An electron affinity of 3.181 eV, within 0.100 eV, is to be found among 11 films with (11-20) faces. Calculations with HSE06@PBE in GPAW 26.7.0 are carried out for one candidate at a time. Relaxation of the crystal structures had been carried out with PBE before the present calculations were made.

The band gap of each candidate is known from earlier calculations and is listed in the table below.

| candidate | crystal structure | film | band gap (eV) |
|---|---|---|---|
| SnPbTeS(11-20) | R3m | 8.8 Å | 1.4 |
| AlGaSbAs(11-20) | R3m | 6.3 Å | 0.7 |
| ZnCdO2(11-20) | P3m1 | 3.4 Å | 2.9 |
| SiGe5(11-20) | P3m1 | 8.1 Å, H-capped | 1.6 |
| GaInP2(11-20) | R3m | 8.1 Å | 2.0 |
| GaAlP2(11-20) | R3m | 11.7 Å | 1.9 |
| NaYO2(11-20) | R-3m | 5.1 Å | 3.3 |
| MgCd2Te3(11-20) | P3m1 | 4.7 Å | 2.9 |
| CaCN2(11-20) | R-3m | 3.7 Å | 4.6 |
| AlGa2AsP2(11-20) | P3m1 | 7.9 Å | 1.9 |
| Al2InSb3(11-20) | P3m1 | 6.7 Å | 0.7 |

The choice is guided by a trend seen in earlier results for films with (11-20) faces: among them, a larger band gap mostly goes with a smaller electron affinity.

1. The first candidate is SnPbTeS(11-20), for which an electron affinity of 3.437 eV is obtained.
2. A crystal with a larger band gap is needed because the last value is too high. The choice falls on SiGe5(11-20) (band gap 1.6 eV), which gives 3.243 eV.

Since this value lies within the tolerance, the crystal is identified as the one that was sought, two runs having been made in all.